Let's find which of 12 crystals of space group C2/c reaches a density of 3.597 g/cm³, within 0.300 g/cm³. The density of each candidate comes from PBE in the unnamed code, one at a time.

We start with the mean atomic mass, which is known for all of them.

```
candidate	mean atomic mass (u)
Na	23
TiTl2Te3	140
Si	28
Ca5Ge2N6	33
W	184
Ga	70
Ba	137
Sb	122
S	32
Br	80
Cu	64
NbC2	39
```

Among crystals of space group C2/c, a higher mean atomic mass has mostly gone with a higher density in earlier results, so we can use the mean atomic mass as a guide.

1. For the first run we take Na and get 1.005 g/cm³.
2. The value is below the target, so we move to Cu, with its higher mean atomic mass of 64 u. It gives 8.692 g/cm³.
3. The linear estimate says a mean atomic mass of about 37 u. The best match left is NbC2, with 39 u, and it comes out at 4.628 g/cm³.
4. If we draw a straight line through the last two points, the target sits at a mean atomic mass near 33 u. The closest remaining candidate is Ca5Ge2N6, at 33 u, which gives 3.558 g/cm³.

This is close enough to the target of 3.597 g/cm³, so the search can stop with this crystal.